### Adjusting share of Se replaced by S to reach a chosen lattice parameter c for Pb2TeSe (Pmmm)

We want the share of Se replaced by S that brings the lattice parameter c of Pb2TeSe (Pmmm) to 13.36 Å, give or take 0.01 Å. Calculations with r2SCAN+rVV10, run in the unnamed plane-wave code, are used to find it. Runs can only be done at 0, 33.3, 66.7 and 100 %. Nothing in between is available.

First run at 66.7 %: 13.27 Å. The value is below the target. With only one point the direction is unknown, so we try 100 %, which gives 13.19 Å. A straight line through the last two runs reaches the target at about 29 %. The nearest setting available is 33.3 %, which gives 13.36 Å. Inside the tolerance, so no further runs are needed. Three runs in all.